Finding the thickness of a film with (110) faces that gives GaAs (zinc blende) the wanted minimum direct gap

At which thickness of a film with (110) faces does the minimum direct gap of GaAs (zinc blende) reach 1.69 eV, within 0.05 eV? Calculations with HSE06@PBE in GPAW are used to find out. The geometries come from an earlier relaxation with r2SCAN. Calculations are available only at 4, 10, 16 and 22 Å.

The search begins at 22 Å, which gives 1.47 eV. A value too low at the extreme setting leaves settings on one side only. Of these, 10 Å comes next. Its result is 1.70 eV. With the target at 1.69 eV, the result falls within the tolerance. The search therefore stops.